Task: find the thickness of a film with (001) faces at which AlN (rock salt) has a band gap of 3.347 eV (tolerance 0.008 eV). Calculations are run with PBEsol in GPAW. Runs are possible only at the following settings: 6.1, 8.1, 10.1 and 12.2 Å.

The first run is made at 12.2 Å. Result: 3.392 eV.

10.1 Å was chosen next, because the first run, made at one end of the range, had given a value that was too high and left settings on only one side. It gave 3.378 eV.

Right direction, too short a step. A run further on, at 6.1 Å, gives 3.235 eV.

The results at 6.1 Å and 10.1 Å bracket the target. 8.1 Å, between them, gives 3.344 eV.

The result lies within the tolerance of the target, so the search was ended after four runs.